The aim was to find the biaxial strain in the (001) plane at which the mean nearest-neighbour distance of Li2O (antifluorite) reached 1.997 Å, within 0.001 Å. This was answered with rigid-ion Morse calculations in LAMMPS. The set of settings was fixed in advance at -3, -2, -1 and 0 %, so runs could be made at these values only.

The search began at 0 %, which gave 2.002 Å. So far the value had been too high. It is known that stretching a crystal usually moves its atoms apart. On that basis −1 % was chosen next, and it gave 1.996 Å. This was within the tolerance, and the search ended after two runs.